**Pressure as a handle on the lattice parameter a of NaN3 (R-3m)**

We look for the pressure that gives NaN3 (R-3m) a lattice parameter a of 3.34 Å, within 0.02 Å, using PBEsol calculations in VASP 6.6.1. You may choose from 0, 1.5, 3 and 6 GPa, and no other settings are possible.

We start at 0 GPa and obtain 3.64 Å. So far the result is too high, and it is known that pressure usually shortens the lattice parameters. The search therefore continues with 3 GPa and obtains 3.46 Å. Drawing a straight line through the last two results gives an estimate of about 5.0 GPa. We run at 6 GPa, the nearest available setting, and get 3.34 Å. The target of 3.34 Å is now met within the tolerance, and the search is complete.